The mean nearest-neighbour distance of MgTl (CsCl type) depends on the share of Tl replaced by Ag, and PET-OMAD-S runs in UPET 0.3.1 are used to find where it reaches 2.9649 Å, within 0.0300 Å. The set of permitted settings is limited to 0, 25, 75 and 100 %.

The first run, at 0 %, gives 3.1267 Å. With the first run at an end of the range and its value too high, only one direction is left to explore. The workflow continues with 75 %: 2.9059 Å.

Between 0 % and 75 % the result crosses the target, so 25 % is tried next and gives 3.0559 Å. Between 25 % and 75 % the result passes the target of 2.9649 Å, but both values stay outside the tolerance and no further setting is available. The best result is 2.9059 Å, at 75 %. A straight line through the two results reaches the target at about 55 %.

All runs from the steps above are collected in the following table in chronological order.

| share replaced (%) | mean nearest-neighbour distance (Å) |
|---|---|
| 0 | 3.1267 |
| 75 | 2.9059 |
| 25 | 3.0559 |